# Searching crystals that contain chromium for a target bulk modulus

Here we go through 12 crystals that contain chromium, calculating the bulk modulus of one at a time with PET-OMat-S in UPET, until one reaches 153.1 GPa within 8.0 GPa. From earlier calculations, the candidates have the following volumes per atom.

```json
[
  {"candidate": "CrMo5N6 (P-3m1)", "volume per atom (Å³)": 9.8},
  {"candidate": "Zr3CrMo4N8 (P3m1)", "volume per atom (Å³)": 10.8},
  {"candidate": "Li12CrMoN8 (P-4m2)", "volume per atom (Å³)": 9.6},
  {"candidate": "Ti4CrFe2Ni (R3m)", "volume per atom (Å³)": 13.2},
  {"candidate": "Ti2CrWC4 (R-3m)", "volume per atom (Å³)": 9.8},
  {"candidate": "Ta2CrCN2 (P-6m2)", "volume per atom (Å³)": 10.3},
  {"candidate": "CrCdTe2 (R3m)", "volume per atom (Å³)": 33.2},
  {"candidate": "CaZnCr4S8 (F-43m)", "volume per atom (Å³)": 19.6},
  {"candidate": "NbCr4N5 (Immm)", "volume per atom (Å³)": 9.3},
  {"candidate": "Cr3FeAs4 (P2/m)", "volume per atom (Å³)": 15.8},
  {"candidate": "CrAgS2 (R3m)", "volume per atom (Å³)": 18.5},
  {"candidate": "Mn2CrCo (Pmm2)", "volume per atom (Å³)": 10.8}
]
```

Among crystals that contain chromium, a larger volume per atom has in earlier results mostly gone with a lower bulk modulus, and we use this to pick the next candidate. First we calculate CrCdTe2 and obtain 37.9 GPa. That falls short. A crystal with a smaller volume per atom is next, namely CaZnCr4S8 at 19.6 Å³, giving 76.0 GPa. Since the value is too low, we move to Ti4CrFe2Ni, which has a smaller volume per atom (13.2 Å³). The result is 167.6 GPa. A straight line through the last two points reaches the target at a volume per atom near 14.2 Å³. The best match left is Cr3FeAs4, with a volume per atom of 15.8 Å³, which gives 98.0 GPa. The search ends here without a match. Going by the results so far and the rule that guided the search, the crystal we want should have a volume per atom between 13.2 Å³ and 15.8 Å³, but none of the candidates we have not yet tried falls in that range. The closest result was that of Ti4CrFe2Ni, at 167.6 GPa.